## Finding the thickness of a film with (100) faces at which SnSiO4 (I-4) reached a chosen electron affinity

We searched for the thickness of a film with (100) faces at which SnSiO4 (I-4) had an electron affinity of 5.36 eV, allowing a deviation of 0.01 eV. All runs used PBE in the unnamed code. We restricted ourselves to 5.3, 7.9, 10.5 and 13.1 Å, because no calculations could be carried out at any other setting.

The first run, at 13.1 Å, gave 5.48 eV.

We had started at one end of the range, and the result there was already too high. Because no setting lay further out on that side, the search could only continue in the other direction. The next run used 7.9 Å and returned 5.36 eV. This met the target of 5.36 eV within the tolerance, so we stopped.